The aim was to identify, among 10 crystals of three elements, a crystal whose effective electron mass is 0.12 mₑ to within 0.03 mₑ, with each candidate calculated in turn by revPBE in GPAW 26.7.0. Structural relaxation preceded these calculations and was done with PBEsol.

For each candidate, the table below gives the band gap obtained in earlier calculations.

```
candidate          band gap (eV)
HfSO (P2_13)                2.91
AlGa2As3 (Imm2)             1.07
AlPO4 (I-4)                 6.00
SrClF (P4/nmm)              6.07
Zn2HgS3 (I-4m2)             1.13
ScInN2 (Pmmm)               1.24
Mg3Hf2O7 (Cmc2_1)           4.72
Mg2HgTe3 (I-4m2)            1.16
Hf3Si3N8 (C2)               1.81
LaYO3 (P3m1)                4.17
```

In earlier results for crystals of three elements, crystals with a larger band gap mostly had a larger effective electron mass as well, which guides the selection here. The first candidate is SrClF, with a calculated effective electron mass of 0.57 mₑ. As the result is too high, HfSO was taken next because of its smaller band gap, 2.91 eV, and it gives 0.92 mₑ. This result for HfSO goes against the rule of thumb, moving away from the target, and so the band gap cannot be all that matters. With the result above the target, we turned to AlGa2As3, whose band gap of 1.07 eV is smaller, and found 0.07 mₑ. A linear estimate from the last two results places the target near a band gap of 1.18 eV. The closest remaining candidate is Mg2HgTe3, with 1.16 eV. It gives 0.12 mₑ. As this value agrees with 0.12 mₑ within the tolerance, this is the crystal sought, and the search ends here.